## Tuning the minimum direct gap of Al2Ga2InP5 (Imm2) by biaxial strain in the (010) plane

For Al2Ga2InP5 (Imm2), the aim is a minimum direct gap of 1.04 eV within 0.05 eV, reached by varying the biaxial strain in the (010) plane. The runs use LDA in Quantum ESPRESSO. Calculations are available only at the settings -3.6, -2.4, -1.2 and 0 %.

At 0 %, the initial run gives 1.37 eV. The value from the first run, made at the end of the available range, is too high. The search accordingly moves to the settings that remain on one side, beginning with -1.2 %, which gives 1.20 eV. By a linear estimate through the last two points, the target lies at about -2.3 %. The next run therefore uses -2.4 % and gives 0.94 eV. No available setting meets the target within the tolerance. The target of 1.04 eV lies between the results for the neighbouring settings -2.4 % and -1.2 %, but neither result is close enough. The nearest is -2.4 %, with 0.94 eV, and a linear interpolation between the two reaches the target at about -1.9 %.